### Matching a target band gap of ZnCd7S8 (P3m1) through adjustment of the biaxial strain in the (11-20) plane

At which biaxial strain in the (11-20) plane does the band gap of ZnCd7S8 (P3m1) come to 0.995 eV, within a tolerance of 0.007 eV? Calculations with PBEsol, carried out in VASP 6.6.1, are used to answer this. Runs were possible at -0.8, 0, +0.8 and +1.6 % only, and the discussion below is confined to these settings.

As a starting point, the calculation at -0.8 % gives 1.136 eV. With the initial run placed at the end of the range and its result lying above the target, every remaining candidate setting lies on a single side. Of these, +0.8 % is taken next, and it gives 1.065 eV. Proceeding in the same direction, as the last step was insufficient, the next run at +1.6 % yields 0.995 eV. With this result, the target of 0.995 eV is met within the tolerance, and the search concludes after three runs.